**Finding the pressure that gives Ba2ZrTiO6 (P4/mmm) the wanted lattice parameter c**

We want to find the pressure at which Ba2ZrTiO6 (P4/mmm) has a lattice parameter c of 4.0816 Å, within 0.0050 Å. The runs are done with PBEsol in VASP. Keep in mind that calculations are available only at 0, 4, 8, 12 and 16 GPa, so the answer has to be one of these settings.

The calculation at 0 GPa comes out at 4.1119 Å. So far the result is too high. Recall that pressure usually shortens the lattice parameters. Following that, we try 4 GPa next and obtain 4.0806 Å. The result lies within the tolerance, and we are done. The exact target of 4.0816 Å would lie at about 3.87 GPa, according to an interpolation between the runs.